In this example we wanted to know at which pressure the band gap of In2Si2O7 (C2/m) reached 3.19 eV, within 0.03 eV. We answered this with PBEsol calculations in the unnamed plane-wave code. We could only run calculations at -2, -1, 0, 0.3, 0.7, 3, 5, 7.5 and 10 GPa, so we limited the search to these settings.

Our first run was at 0 GPa. It gave 2.87 eV.

We were below the target and did not yet know the direction, so we tested −1 GPa. The result was 2.82 eV.

From the last two points, a straight line gave about 6.40 GPa for the target. The nearest available setting was 7.5 GPa. It gave 3.19 eV.

This was within the tolerance, so the search stopped here.